Goal: a volume per atom of 11.564 Å³ for ZrO2 (Pca2_1), within 0.007 Å³, by varying the strain along [001] under uniaxial stress. All runs use rigid-ion Morse in LAMMPS 22 Jul 2025. Each run must use one of the following settings: 0, +0.75, +1.5 and +2.25 %.

The search starts at +1.5 % with a result of 11.510 Å³. It is known that stretching a crystal usually gives it more volume. As the value so far is too low, +2.25 % is chosen next and yields 11.561 Å³. This is within the tolerance, so the search ends.